This entry seeks the thickness of a film with (110) faces at which VRuSi (half-Heusler) has a density of states near the Fermi level of 1.286 states/eV per atom. A deviation of 0.020 states/eV per atom is accepted. The runs use PBE in SIESTA. The crystal structures had been relaxed beforehand with PBEsol. Runs are available only at the following settings: 4, 6, 8 and 10 Å.

At 4 Å the result is 1.417 states/eV per atom. The opening run used the extreme setting at one end. Its value lay above the target. The remaining candidates all lie on one side of it. Of these, 8 Å comes next. It yields 1.232 states/eV per atom. The runs at 4 Å and 8 Å lie on either side of the target. A run at 6 Å, in between, gives 1.293 states/eV per atom. The result matches the target of 1.286 states/eV per atom within the tolerance. The search stops after three runs.